# Adjustment of thickness of a film with (100) faces to obtain a given density of states near the Fermi level in Co2C (Pnnm)

This section determines the thickness of a film with (100) faces at which the density of states near the Fermi level of Co2C (Pnnm) reaches 1.01 states/eV per atom, within 0.02 states/eV per atom. The question is answered by calculations with LDA in VASP 6.6.1. Prior to these calculations, the structures were relaxed with PBEsol. Calculations can be performed only at the following settings: 4.3, 6.5, 8.6 and 10.8 Å.

A first calculation is carried out at 6.5 Å and returns 1.07 states/eV per atom. This value is too high, and a single run does not indicate in which direction to proceed. A second run is therefore made at 8.6 Å, giving 1.05 states/eV per atom.

The last step went in the right direction but not far enough. The next run is therefore made at 10.8 Å, further along, and gives 1.01 states/eV per atom. The value falls within the accepted tolerance, which brings the search to an end after three runs.

All of the runs are collected below, in the sequence in which they were made.

```
thickness (Å),DOS within 0.2 eV of the Fermi level (states/eV per atom)
6.5,1.07
8.6,1.05
10.8,1.01
```